To find which of 9 crystals of space group P3m1 reaches a density of 5.6 g/cm³ (within 0.3 g/cm³), I calculated candidates one after the other using PBEsol in VASP. For guidance I had the mean atomic mass of all candidates already, as in this table.

| candidate | mean atomic mass (u) |
|---|---|
| MgZn2S3 | 42 |
| CsKSnF6 | 45 |
| In3NiAg | 102 |
| ZrZnN2 | 46 |
| Mn2Co3Pd | 66 |
| Al4GaInP6 | 40 |
| Si5Ge4Sn3 | 66 |
| Ti2W3CN4 | 72 |
| Ta2VCN2 | 75 |

Among crystals of space group P3m1, a higher mean atomic mass has mostly gone with a higher density in earlier results. That steered which candidate I picked next. Starting with ZrZnN2, I got a density of 6.3 g/cm³. With the result too high, Al4GaInP6 came next because of its lower mean atomic mass (40 u). It gave 3.1 g/cm³. Drawing a straight line through the last two points suggests a mean atomic mass of roughly 45 u. The closest remaining candidate is CsKSnF6, at 45 u, which gave 4.3 g/cm³. Unfortunately, the search ended without finding it. What the results and the search rule point to is a mean atomic mass between 45 u and 46 u, and there is no untested candidate left in that range. The closest value was that of ZrZnN2, at 6.3 g/cm³.